### Finding a crystal with a given density among crystals of two elements

The aim is to find which of 13 crystals of two elements has a density of 6.37 g/cm³, within 0.50 g/cm³. The density is calculated with PBEsol+D3(BJ) in GPAW, one candidate at a time. The following table lists the candidates together with their known mean atomic mass.

| candidate | structure | mean atomic mass (u) |
|---|---|---|
| ZrC | NiAs type | 52 |
| WMo | Cmmm | 140 |
| ZrS | rock salt | 62 |
| InPd | CsCl type | 111 |
| InAg3 | Cu3Au type | 110 |
| NbCo2 | cubic Laves | 70 |
| TiO | Pm-3m | 32 |
| NaCl | CsCl type | 29 |
| Ti3Al | P-6m2 | 43 |
| PbF2 | fluorite | 82 |
| KCl | rock salt | 37 |
| Cu2O | Pn-3m | 48 |
| NiPt3 | Cu3Au type | 161 |

Among crystals of two elements, a higher mean atomic mass has mostly gone together with a higher density in earlier results, and the search uses this as a guide.

Starting with Ti3Al, we obtain 4.48 g/cm³. The result lies below the target, so the next choice is ZrS, with a higher mean atomic mass of 62 u. This gives 6.16 g/cm³. The result falls within the tolerance, so this crystal is the one sought, found after two runs.